At which pressure does the mean nearest-neighbour distance of CdSe (zinc blende) reach 2.58 Å, within 0.01 Å? This section answers the question with r2SCAN calculations in VASP 6.6.1. Calculations are available only at 0, 2, 4, 6 and 8 GPa.

At 2 GPa, the starting point, the value is 2.63 Å. So far the value is too high. It is known that pressure usually brings the atoms closer together. The next run accordingly used 4 GPa and obtained 2.60 Å. A straight line through the last two runs reaches the target at about 5.3 GPa. The nearest available setting is 6 GPa, which gives 2.58 Å. This lies within the tolerance, and the search ends after three runs.